We look for a minimum direct gap of 3.219 eV, to within 0.030 eV, among 10 films that contain lutetium, calculating the candidates one by one with r2SCAN in the unnamed code.

Earlier calculations provide the mean nearest-neighbour distance of every candidate. We collect them in the following table.

| candidate | crystal structure | film | mean nearest-neighbour distance (Å) |
|---|---|---|---|
| NaLuSeS(110) | I4_1md | 11.9 Å | 2.66 |
| La3LuO6(010) | Cm | 7.7 Å | 2.24 |
| Lu4S5O(100) | C2 | 19.6 Å | 2.42 |
| Ba3Lu2O6(101) | I4/mmm | 4.2 Å | 2.23 |
| Lu2Se3(010) | Immm | 5.5 Å | 2.70 |
| LuVO4(110) | I4_1/amd | 10.0 Å | 1.79 |
| LuTaO4(010) | Pc | 5.0 Å | 1.95 |
| Lu2YN3(010) | Immm | 9.6 Å | 2.31 |
| LuGaO3(11-20) | R3c | 5.4 Å | 1.94 |
| Lu2Si3N4O3(100) | P-42_1m | 3.8 Å | 1.76 |

For films that contain lutetium, earlier results suggest that the minimum direct gap is mostly smaller where the mean nearest-neighbour distance is larger. We let this guide the search.

1. Starting with NaLuSeS(110), we get 2.525 eV.
2. The value is too low. Lu4S5O(100) has a smaller mean nearest-neighbour distance, namely 2.42 Å, so it comes next, giving 2.950 eV.
3. Going by a linear estimate through the last two results, the target lies at a mean nearest-neighbour distance near 2.27 Å. Among the remaining crystals, La3LuO6(010) is closest with 2.24 Å, and it gives 3.235 eV.

The value agrees with the target within the tolerance, and the search is complete after three runs.